Here the aim is to adjust the pressure until the mean nearest-neighbour distance of ZnPbS2 (R-3m) comes within 0.005 Å of 2.687 Å. Each run is a calculation with PBE in VASP. The available settings are limited to 0, 2, 4 and 6 GPa, and the answer must be sought among these.

At 2 GPa, the calculated value is 2.677 Å.

The value so far is too low. We know that pressure usually brings the atoms closer together, so the next setting to try is 0 GPa. It gives 2.703 Å. The search ends without a setting that meets the tolerance. The target of 2.687 Å lies between the results for 0 GPa and 2 GPa, which are neighbouring settings, but neither result is close enough. The closer of the two is 2 GPa, with 2.677 Å. A straight line between the two results reaches the target at about 1.2 GPa.